### Picking out one of the crystals of space group Pm-3m by its longitudinal speed of sound

Which of these 15 crystals of space group Pm-3m has a longitudinal speed of sound of 4.738 km/s, within 0.200 km/s? I calculated the longitudinal speed of sound one candidate at a time with GFN1-xTB in tblite.

Here is the volume per atom for each candidate, taken from earlier calculations.

```
candidate  volume per atom (Å³)
Si4Ge3Sn                   18.8
ScGa3N4                     9.8
TiGa3N4                    10.0
Ag4Br3Cl                   24.4
Al4AsP3                    17.0
ZrV3C4                      9.6
Cu3AgBr4                   21.4
Cu4Br3Cl                   19.1
Ag4BrCl3                   22.6
HfV3C4                      9.6
Ti4CN3                      9.4
Ge                         19.8
V4CN3                       8.4
Ti4C3N                      9.7
CuAg3Br4                   23.9
```

Among crystals of space group Pm-3m, a larger volume per atom has mostly gone with a lower longitudinal speed of sound in earlier results, so the search uses that as a guide.

Candidate 1 is TiGa3N4, with a longitudinal speed of sound of 5.798 km/s. The result is above the target, so the next candidate should have a larger volume per atom. Al4AsP3 has 17.0 Å³ and comes out at 6.551 km/s. With Al4AsP3, the result moved off target despite its volume per atom. The search goes on. Since the result is too high, we moved to a larger volume per atom and calculated Ag4BrCl3 (22.6 Å³), obtaining 3.503 km/s. A straight line through the last two results puts the target at a volume per atom of about 20.3 Å³. Among the remaining candidates, Ge comes nearest, at 19.8 Å³. It gives 4.762 km/s. So this crystal is the one, and no further candidates need checking.